Tuning the basal-plane lattice thermal conductivity at 300 K of GaAlAs2 (P3m1) by pressure

To find the pressure at which the basal-plane lattice thermal conductivity at 300 K of GaAlAs2 (P3m1) comes to 27.2 W/(m K) within 0.4 W/(m K), we ran PBEsol calculations in GPAW. Calculations could be set up at 0, 2, 4 and 8 GPa and at no other settings.

The first run, at 0 GPa, gave 34.4 W/(m K). After the first run at the end of the range gave too high a value, the only settings left were on one side of it. We ran 2 GPa next. The result was 34.0 W/(m K). Still short of the target, though moving the right way. We went on to 4 GPa, which gave 32.4 W/(m K). The direction was right, but the step fell short. We went further, to 8 GPa, and got 27.1 W/(m K). This was within the tolerance, so the search ended after four runs. Interpolating between the runs put the exact value of 27.2 W/(m K) at about 7.92 GPa.